This section reports on a search among 9 crystals of two elements for one with a band gap of 5.5 eV, with a tolerance of 0.1 eV. Each candidate is calculated in turn with rev-vdW-DF2 in CP2K 2026.2. The geometries were not relaxed in the present calculations. They had been relaxed earlier with r2SCAN. The search can draw on the mean atomic mass, which is known for each candidate and listed below.

| candidate | structure | mean atomic mass (u) |
|---|---|---|
| MoB2 | P6_3/mmc | 39.19 |
| SrSe | rock salt | 83.30 |
| V2O5 | P2_1/c | 25.98 |
| SiO2 | C222_1 | 20.03 |
| Rh9Mo | P-6m2 | 102.21 |
| PdTe | NiAs type | 117.01 |
| SrAu5 | P6/mmm | 178.75 |
| TiC | P6_3mc | 29.94 |
| SnC | P3m1 | 65.36 |

The choice among the candidates draws on earlier results for crystals of two elements, in which those with a higher mean atomic mass mostly have a smaller band gap. The search started from V2O5, for which the calculated band gap is 1.6 eV. The last result is too low, so a crystal with a lower mean atomic mass was taken next: SiO2, with a mean atomic mass of 20.03 u. It gave 5.4 eV. This crystal meets the requirement, and the search is accordingly closed.